The question is which biaxial strain in the (0001) plane gives Al (P6_3/mmc) a volume per atom of 16.29 Å³, within a tolerance of 0.02 Å³. Each step is a calculation with LDA, carried out in SIESTA. Because runs can only be performed at 0, +0.75, +1.5 and +2.25 %, the question comes down to choosing among these settings.

The search begins at 0 %, where the result is 15.95 Å³. So far the result is too low. Physics offers a guide here: stretching a crystal usually gives it more volume. Following that hint, the next run uses +0.75 % and yields 16.12 Å³. Fitting a straight line to the last two points puts the target near +1.50 %. At +1.5 %, the nearest setting available, the result is 16.24 Å³. Since the last step was on course but too small, the next run is placed further along, at +2.25 %, and yields 16.36 Å³. In the end no setting hits the mark. The neighbouring settings +1.5 % and +2.25 % give results that bracket the target of 16.29 Å³, yet neither falls within the tolerance. The closer of the two is +1.5 %, at 16.24 Å³, and a straight line between the two results would reach the target at roughly +1.81 %.